**Which of the crystals of three elements has the wanted band gap**

Among 11 crystals of three elements, which one has a band gap of 10.397 eV, within 0.200 eV? Calculations with GLLB-SC in GPAW check one candidate at a time. Before these calculations, the structures were relaxed with PBEsol. The candidates and their known mean atomic mass are listed here.

```
candidate  structure  mean atomic mass (u)
Na2CuP          Cmcm                  35.1
ZnCd2F6         Immm                  44.9
Al2InAs3        P3m1                  65.6
GaCuI4           I-4                 106.8
Ba2SeS        P4/mmm                  96.4
SiCO4           P6_3                  17.3
LiGaS2         P-3m1                  35.2
ZnBeS2          P3m1                  34.6
ZnPbSe2          R3m                 107.6
SrWO4         I4_1/a                  55.9
YTlTe2          R-3m                 137.1
```

Among crystals of three elements, earlier results link mean atomic mass and band gap. A higher mean atomic mass mostly means a smaller band gap. We pick candidates on that basis.

Start with SrWO4. The result is 6.797 eV. Too low. Next is SiCO4, whose mean atomic mass is lower (17.3 u). The result is 10.272 eV. The result meets 10.397 eV. This is the crystal we sought, found after two runs.